The goal was to find, among 17 films with (110) faces, a crystal with a surface energy of 2.212 J/m², give or take 0.100 J/m². Candidates were calculated one by one with PET-MAD-S 1.6 in UPET.

The table below shows the mean nearest-neighbour distance for every candidate, taken from earlier calculations.

```
candidate      crystal structure    film  mean nearest-neighbour distance (Å)
HfTiO4(110)             I4_1/amd   4.8 Å                               1.8735
GeSe2(110)                 I-42d  12.8 Å                               2.3178
Cs2RbI3(110)              I4/mmm   3.8 Å                               3.7750
SrGeF6(110)                Fm-3m  14.9 Å                               1.8689
AlGaNi2(110)             Heusler   4.1 Å                               2.4629
AlAs(110)            zinc blende  12.2 Å                               2.4380
PbTe(110)              rock salt   9.1 Å                               3.0594
LaB5C(110)                  P4mm   5.9 Å                               1.8146
Hf2TiC3(110)              I4/mmm   6.8 Å                               2.1913
YRh(110)               CsCl type  19.1 Å                               2.8987
AlInP2(110)                I-42d   4.0 Å                               2.3487
AlInPt(110)         half-Heusler   6.6 Å                               2.6027
HfC(110)               rock salt   8.1 Å                               2.2412
YHg(110)               CsCl type  10.4 Å                               3.2007
TlCl(110)              rock salt  11.2 Å                               3.1044
ScN(110)               rock salt   9.6 Å                               2.1117
ZnIrRuSn(110)               P4mm   8.8 Å                               2.6222
```

The choice of candidates drew on a pattern seen earlier in films with (110) faces: where the mean nearest-neighbour distance was larger, the surface energy was mostly lower.

The first candidate was AlInP2(110), with a surface energy of 0.705 J/m². That was too low, so the next candidate had a smaller mean nearest-neighbour distance: LaB5C(110), with 1.8146 Å. It gave 2.277 J/m². That was close enough to 2.212 J/m², so this crystal was the one the search had been looking for. It took two runs.